The task is to find the pressure at which the band gap of Y2GaInS6 (P-6m2) reaches 0.379 eV, within 0.005 eV. LDA calculations in VASP 6.6.1 provide the answer. The setup permits calculations at 0, 1.5, 3, 4.5 and 6 GPa and at no other settings.

We start at 0 GPa and obtain 0.259 eV. The first run takes the outermost setting and undershoots the target. With settings available on one side only, 3 GPa comes next and produces 0.335 eV. A straight line through the last two runs reaches the target at about 4.7 GPa. The nearest available setting is 4.5 GPa, which gives 0.365 eV. The last step goes the right way but not far enough, so the next run moves on to 6 GPa. It gives 0.392 eV. The search ends without a match. Settings 4.5 GPa and 6 GPa are neighbours and bracket the target of 0.379 eV, yet both results fall outside the tolerance. Setting 6 GPa comes closest with 0.392 eV. Linear interpolation between the two places the target at about 5.3 GPa.